**Searching crystals of three elements for a given band gap**

Which of 13 crystals of three elements has a band gap of 4.45 eV, within 0.20 eV? I worked through them one at a time with r2SCAN+rVV10 calculations in VASP 6.6.1. The structures were relaxed beforehand with r2SCAN, not with the method used for these values.

Here are the candidates with their known mean atomic mass:

| candidate | structure | mean atomic mass (u) |
|---|---|---|
| Ti4Cu3O12 | Im-3 | 30 |
| V2Pd4Si3 | Amm2 | 68 |
| MnFePt6 | P4/mmm | 160 |
| ScGaO3 | R32 | 33 |
| TaVO5 | P2_1/m | 45 |
| MgZnS2 | R3m | 38 |
| ZrGeO4 | P2_1/c | 38 |
| CdCu2S2 | I4/mmm | 61 |
| Ga2AgAs2 | Cmmm | 79 |
| YScN2 | Pmmn | 40 |
| CaY2Se4 | spinel | 76 |
| Mg2SiO4 | Pnma | 20 |
| CuAg2Sn | P3m1 | 99 |

Earlier results for crystals of three elements suggest that the band gap is mostly smaller when the mean atomic mass is higher. That guided my choice.

I began with Ga2AgAs2. Its band gap comes out at 0.00 eV. That is too low. The next candidate has a lower mean atomic mass. It is Mg2SiO4, at 20 u, and it gives 5.60 eV. Fitting a straight line to the last two results, the target should be at a mean atomic mass of roughly 32 u. The closest remaining candidate is ScGaO3 (33 u), which gives 4.52 eV. So this is the crystal I was looking for.